This search determined the strain along [110] under uniaxial stress at which the minimum direct gap of WO3 (ReO3 type) equalled 1.58 eV within 0.01 eV, using PBEsol in VASP 6.6.1. Only the settings -3, -2, -1 and 0 % were open to calculation.

The first run, at 0 %, gave 1.61 eV. The value from the first run was too high, and that run had already used a setting at the limit of the range. This left settings on one side only. The run with −1 % gave 1.57 eV.

With this value inside the tolerance, the search was complete after two runs. Interpolated between the runs, 1.58 eV itself would have been obtained at about −0.75 %.